Which of 11 crystals that contain scandium has a band gap of 1.206 eV, within 0.200 eV? The band gap is calculated with AM05 in SIESTA, one candidate at a time. For each candidate, the volume per atom is already available from earlier work. The table lists them.

| candidate | volume per atom (Å³) |
|---|---|
| YScAl2O6 (R32) | 9.815 |
| Sc2GaInO6 (R-3) | 12.299 |
| ScAlBi2O6 (P-6m2) | 13.920 |
| ScAlO3 (C2/m) | 11.233 |
| Sc2SeO2 (I4/mmm) | 14.529 |
| ScAlN2 (P4/mmm) | 9.967 |
| Sc2GeTe3Se (Imm2) | 26.834 |
| Y2Sc2InN5 (R3m) | 12.776 |
| ScAl (CsCl type) | 18.884 |
| YScCu2 (P4/mmm) | 18.204 |
| ScGaIn4N6 (P3) | 14.782 |

Earlier results for crystals that contain scandium show that those with a larger volume per atom mostly have a smaller band gap. This guides the choice of the next candidate.

First calculated: Sc2GeTe3Se, giving 0.193 eV.

Below the target. Next is ScAl, with a volume per atom of 18.884 Å³, which is smaller. The calculation gives 0.000 eV.

The calculation for ScAl moved away from the target. The volume per atom does not decide everything, and the search continues from here. Since the value lies below the target, we take ScGaIn4N6, whose volume per atom is smaller at 14.782 Å³. Its result is 0.959 eV.

A linear estimate through the last two points gives a volume per atom of about 13.725 Å³. The remaining crystal closest to that is ScAlBi2O6, at 13.920 Å³. It comes out at 1.213 eV.

This crystal is the one that was looked for, so the search stops here.